Target: a longitudinal speed of sound of 5.52 km/s within 0.10 km/s, among 10 crystals of space group I-4m2. Each candidate is calculated in turn with PET-OMAD-S in UPET.

The table gives the mean atomic mass, already known, for every candidate.

| candidate | mean atomic mass (u) |
|---|---|
| AlIn2Sb2P | 88.5 |
| ScAl2N3 | 23.5 |
| VWC | 82.3 |
| SiGe4Sn | 72.9 |
| AlB2SbP2 | 38.7 |
| Al2In3P5 | 55.3 |
| AlIn2As2P | 72.9 |
| AlIn2Bi2P | 117.6 |
| AlIn2Sb2N | 85.7 |
| GaIn2AsP2 | 72.7 |

In earlier results for crystals of space group I-4m2, the longitudinal speed of sound is mostly lower where the mean atomic mass is higher. Candidates are chosen accordingly. For AlIn2Bi2P, the first candidate, the longitudinal speed of sound is 3.36 km/s. Too low. Next is VWC, whose mean atomic mass is lower at 82.3 u, giving 5.50 km/s. With the result inside the tolerance of the target, this crystal is the one sought. The search took two runs.